Question for this entry: at which shear strain between [1-100] and [11-20] does the band gap of AlBN2 (P3m1) come to 6.747 eV (within 0.007 eV)? I answer it with GLLB-SC runs in GPAW 26.7.0. Before these runs, the structures were relaxed with PBE. I can only run the calculations at 0, +0.75, +1.5 and +2.25 %.

At +0.75 % the result is 6.794 eV. Above target. One run is not enough to choose a direction, so next is 0 %, giving 6.833 eV. Drawing a straight line through the last two points puts the target near +1.65 %. At +1.5 %, the nearest available, the result is 6.751 eV. That matches 6.747 eV within tolerance. Done.

The table below collects the runs from this entry in the order I ran them.

```
strain (%),band gap (eV)
0.75,6.794
0,6.833
1.5,6.751
```